The question was which of 12 crystals of space group C2/m had a density of 5.0 g/cm³, within 0.2 g/cm³. I calculated the density for one candidate at a time with HSE06 in the unnamed code.

The table below gives the known mean atomic mass of each candidate.

<table>
<tr><th>candidate</th><th>mean atomic mass (u)</th></tr>
<tr><td>ScAlIn2O6</td><td>40</td></tr>
<tr><td>Y2ScAlO6</td><td>35</td></tr>
<tr><td>Si</td><td>28</td></tr>
<tr><td>Lu2ScAlO6</td><td>52</td></tr>
<tr><td>La2ScAlO6</td><td>45</td></tr>
<tr><td>La2ScInO6</td><td>53</td></tr>
<tr><td>Mg2Ge3</td><td>53</td></tr>
<tr><td>La2ScGaO6</td><td>49</td></tr>
<tr><td>Zn2Ge3</td><td>70</td></tr>
<tr><td>ScAlGa2O6</td><td>31</td></tr>
<tr><td>Mg2C3</td><td>17</td></tr>
<tr><td>Pb2TeSe</td><td>155</td></tr>
</table>

Earlier results for crystals of space group C2/m showed that those with a higher mean atomic mass mostly had a higher density, so I used that to guide the choice.

1. The search began with La2ScInO6, for which I got 6.5 g/cm³.
2. That was too high, so I took a crystal with a lower mean atomic mass next: Si, with a mean atomic mass of 28 u. It gave 2.2 g/cm³.
3. A linear estimate from the previous two results put the target at a mean atomic mass near 44 u. Next was La2ScAlO6, whose mean atomic mass of 45 u was the closest left, and it came out at 6.2 g/cm³.
4. From a linear estimate based on the last two results, the target corresponded to a mean atomic mass of roughly 40 u. The closest remaining candidate was ScAlIn2O6, at 40 u, which gave 6.0 g/cm³.
5. Too high, so I moved to a lower mean atomic mass and tried ScAlGa2O6, whose mean atomic mass is 31 u. The result was 5.0 g/cm³.

That matched the target of 5.0 g/cm³ within the tolerance, which made this crystal the answer.